### Picking out one of the crystals of four elements by its volume per atom

Among 11 crystals of four elements, I looked for one with a volume per atom of 22.62 Å³ (within 0.70 Å³), calculating the candidates one after another with PBEsol in VASP. The mean atomic mass, known beforehand for all candidates, is given in the table below.

```
candidate    structure  mean atomic mass (u)
Ga3In2BSb6        Pmm2                 98.35
Cu5PS4Cl2         Amm2                 45.65
Cu4SeSO2            P2                 49.65
In5Sb3PN           R3m                 98.44
YTiAl2O6           R32                 28.67
ZrHf3Si4Se4       I4mm                 87.91
ZrNbCN            P4mm                 52.54
VCdSeO2         P4/mmm                 54.86
Zr2HfTiO8         Amm2                 44.73
CoAuSi2As2         R3m                 76.99
Ga4SbAs2P           P1                 72.68
```

Earlier results for crystals of four elements show that those with a higher mean atomic mass mostly have a larger volume per atom, which helps guide the choice of the next candidate.

For the first candidate, ZrNbCN, the calculated volume per atom is 11.51 Å³. The value falls short, so the next choice is ZrHf3Si4Se4, whose mean atomic mass of 87.91 u is higher. Its result is 17.80 Å³. That is too low, so the next candidate should have a mean atomic mass that is higher: In5Sb3PN, with 98.44 u. It gives 28.57 Å³. The last two results, joined by a straight line, suggest a mean atomic mass of about 92.62 u. That makes Ga3In2BSb6 the next choice, with 98.35 u, and it returns 28.38 Å³. Going by the results so far and the rule that guided the search, the crystal we want should have a mean atomic mass somewhere between 87.91 u and 98.35 u, but none of the candidates still untried falls in that range. The closest result came from ZrHf3Si4Se4, at 17.80 Å³, so this is where the search ends after four runs.